We seek, among 12 crystals that contain gallium, a crystal whose band gap is 0.76 eV to within 0.07 eV. Each candidate is calculated in turn using SCAN in VASP 6.6.1. All structures had been relaxed with r2SCAN before these calculations were made.

For all candidates, the mean atomic mass is available beforehand:

```
candidate,structure,mean atomic mass (u)
AlGaCu2O4,Imm2,36.0
Ga2SbAs,P3m1,84.0
GaInAsP,Pm,72.6
AgGaS2,I-42d,60.4
RbGaS2,C2/c,54.8
AlGaPN,Cm,35.4
GaIn5N6,P-4m2,60.7
AlGaInAs3,I4mm,72.7
AlGa3SbP3,Pmm2,56.4
Al2GaIn2B3P8,Pm,39.6
Mn2AlGaPb2,P4mm,103.5
AlGa3TlAs5,R3m,81.5
```

In earlier results for crystals that contain gallium, crystals with a higher mean atomic mass mostly have a smaller band gap. This rule, which applies to crystals that contain gallium, directs the search.

A first calculation, for Mn2AlGaPb2, yields a band gap of 0.00 eV. The result is below target, so a lower mean atomic mass is called for. AlGa3TlAs5 has 81.5 u and comes out at 0.00 eV. The result falls short of the target. We therefore choose GaInAsP, whose mean atomic mass is lower (72.6 u), and obtain 0.54 eV. This is too low, so a crystal with a lower mean atomic mass is tried next: GaIn5N6, whose mean atomic mass is 60.7 u. It gives 0.00 eV. GaIn5N6 does not follow the expected trend, and its result lies further from the target. Factors other than the mean atomic mass play a part. We continue. Since the result is below the target, I picked a crystal with a lower mean atomic mass: Al2GaIn2B3P8, at 39.6 u. It gives 0.72 eV. This crystal is the one sought, and the search ends.